Task: find the pressure at which SiGe (zinc blende) has a volume per atom of 20.256 Å³ (tolerance 0.020 Å³). Calculations are run with LDA in CP2K 2026.2. No settings other than 0, 0.5, 1, 1.5 and 2 GPa can be run.

Starting at 0.5 GPa, a value of 20.467 Å³ is found.

Result so far: too high. It is known that pressure lowers the volume per atom. Accordingly, 1.5 GPa was run next and gave 20.242 Å³. This falls within the tolerance, so no further settings were tried.